# Screening crystals that contain niobium by elastic constant C12

The aim was to find which of 10 crystals that contain niobium had an elastic constant C12 of 187 GPa, within 4 GPa. The elastic constant C12 was calculated for one candidate at a time with PET-OMat-S in UPET 0.3.1. The table below records the formation energy of each candidate, taken from earlier calculations.

| candidate | structure | formation energy (eV/atom) |
|---|---|---|
| NbAl10Mo | P312 | -0.2292 |
| TaNb | CsCl type | 0.0046 |
| HfNb2WN2 | P4mm | -0.6164 |
| Nb3CN2 | P-6m2 | -0.8696 |
| ZrTi3Nb2N6 | P3m1 | -1.4822 |
| HfNbN2 | P4/mmm | -1.3726 |
| ZrNb4VN6 | P3m1 | -1.0735 |
| NbB2 | P6/mmm | -0.6895 |
| NbSi5C6 | P3m1 | -0.1095 |
| NbSi2 | I4/mmm | -0.4244 |

Earlier results for crystals that contain niobium showed that those with a higher formation energy mostly had a lower elastic constant C12. This trend guided the choice of candidates.

1. First, Nb3CN2 was calculated. Its elastic constant C12 came out as 167 GPa.
2. The result lay below the target. The next candidate, ZrNb4VN6, had a lower formation energy (-1.0735 eV/atom) and gave 186 GPa.

This crystal met the target, so the search stopped here.